Among 10 crystals of space group Cmmm, a crystal with a formation energy of −0.1960 eV/atom, within 0.0400 eV/atom, is sought. Each candidate is calculated in turn with PBEsol using VASP. Known values of mean atomic mass for all candidates are given below.

```
candidate      mean atomic mass (u)
BaCd3O4                       67.32
Na4Au3                        97.55
YAg2Te2F                      96.47
Al4CoPtIr2                    93.30
TiAl8Ir3                      70.03
K3TaSb2O9                     45.72
Ti2Al2CoNiRh2                 59.14
Co3Si2Ge                      50.93
VRe3                         152.39
LaNiCu4                       75.30
```

Earlier results for crystals of space group Cmmm show that a higher mean atomic mass mostly comes with a higher formation energy. This trend guides the choice of candidates.

The calculation for K3TaSb2O9, chosen first, gives a formation energy of −2.0139 eV/atom.

Too low. Moving to a higher mean atomic mass, the next candidate is VRe3 (152.39 u), with a result of 0.0278 eV/atom.

With the result too high, the search turns to a lower mean atomic mass. Na4Au3, with 97.55 u, gives −0.1827 eV/atom.

The result agrees with the target of −0.1960 eV/atom within the tolerance. The search ends with this crystal.